Progress on finding the strain along [100] under uniaxial stress that gives CoNi2PtSi4 (Pm) the wanted density

We have been determining, by calculation with PBEsol in VASP, which strain along [100] under uniaxial stress gives CoNi2PtSi4 (Pm) a density of 8.098 g/cm³ to within 0.004 g/cm³. The calculations could only be carried out at -2, -1, 0, +1 and +2 %, so the answer has to be read from these settings.

The first run, at 0 %, gave 8.041 g/cm³.

The value obtained so far was too low, and since stretching a crystal usually lowers its density, the search moved to −2 %, which gave 8.096 g/cm³. Since this is within the tolerance, the search was complete.